## Control of the effective hole mass of WSe2 (P6_3/mmc) by biaxial strain in the (0001) plane

The question was at which biaxial strain in the (0001) plane the effective hole mass of WSe2 (P6_3/mmc) comes to 0.803 mₑ, within 0.005 mₑ. We answered it with PBE+D3(BJ) calculations in the unnamed plane-wave code. Runs can be performed at -1, -0.5, 0, +0.5 and +1 %, and at no other setting.

The initial run at 0 % resulted in 0.829 mₑ. The result exceeded the target. A second run at +0.5 % was needed to see which way to move, and it gave 0.804 mₑ. This meets the tolerance. In total, the search required two runs.